# Finding the biaxial strain in the (001) plane that gives Sc4InN5 (C2/m) the wanted mean nearest-neighbour distance

For Sc4InN5 (C2/m), I look for the biaxial strain in the (001) plane that brings the mean nearest-neighbour distance to 2.2238 Å, with a tolerance of 0.0006 Å. Each run is an r2SCAN calculation in VASP. I can only run the calculation at the following settings: -1, 0, +1 and +2 %.

My first run is at +1 %. The result is 2.2352 Å. My result is too high at this point. Since stretching a crystal usually moves its atoms apart, the next setting should be -1 %. It gives 2.2234 Å. The result is close enough to the target, so I end the search after two runs. Between the runs, an interpolation places exactly 2.2238 Å at roughly -0.93 %.